We search 10 crystals that contain antimony for a bulk modulus of 33 GPa. The tolerance is 2 GPa. Candidates are calculated one after the other with PET-MAD-S 1.6 in UPET.

The volume per atom of the candidates, from earlier calculations, is listed below.

```
candidate	structure	volume per atom (Å³)
Al2SbAs	R3m	26.2
In8Ag6BiSb	Cm	23.7
K5Sr2Sb3	I4/mmm	41.9
Ca4GaSb	R-3m	33.7
GaIn3Sb4	Cm	33.4
Sb4As2PNF2	Cm	23.0
K4Ag2BiSb	Amm2	34.9
InB2Sb3	Imm2	22.5
Al3In3Sb4As2	P3m1	30.0
RuSb4	P2_1/c	25.3
```

In earlier results for crystals that contain antimony, a lower bulk modulus mostly comes with a larger volume per atom. Candidates are chosen with this in mind.

The first candidate is Al3In3Sb4As2. Its bulk modulus comes out at 50 GPa. Too high, so a crystal with a larger volume per atom is tried: K4Ag2BiSb, at 34.9 Å³, which gives 17 GPa. A straight line through the last two results puts the target at a volume per atom of about 32.5 Å³. Of the remaining candidates, GaIn3Sb4 comes nearest, at 33.4 Å³. It gives 44 GPa. The last two results suggest, by a linear estimate, a volume per atom of about 34.0 Å³. Ca4GaSb is closest among those left, at 33.7 Å³. It yields 32 GPa. This crystal is the one sought, and the search stops.